## Finding the biaxial strain in the (001) plane that gives InBSb2 (P-4m2) a chosen maximum zone-centre phonon frequency without LO shift

For InBSb2 (P-4m2), we look for the biaxial strain in the (001) plane that gives a maximum zone-centre phonon frequency without LO shift of 489 cm⁻¹, to within 2 cm⁻¹. Each run is a PBE calculation in the unnamed code. The choice is restricted to -2, -1, 0, +1 and +2 %, since these are the only settings at which a run can be made.

The first run, at 0 %, gives 471 cm⁻¹.

This is too low, and a single run does not tell us which way to go. A second run at -2 % gives 488 cm⁻¹.

This meets the tolerance, and no further runs are needed.